# Finding the biaxial strain in the (001) plane that gives Zr3GeO8 (I-42m) a chosen mean nearest-neighbour distance

My aim was to find the biaxial strain in the (001) plane for which the mean nearest-neighbour distance of Zr3GeO8 (I-42m) comes to 1.952 Å with an accuracy of 0.001 Å. I did this with PBE in Quantum ESPRESSO. Runs were possible only at -1.6, -0.8, 0, +0.8 and +1.6 %, so I had to choose from these values.

For a starting point I chose 0 %. This gave 1.959 Å. The value so far was too high. Since stretching a crystal usually moves its atoms apart, I moved to −1.6 %, which gave 1.945 Å.

A straight line through the last two runs reaches the target at about −0.80 %. The nearest setting I could use was −0.8 %, and it gave 1.952 Å. That is close enough to the target of 1.952 Å, and the search ended after three runs.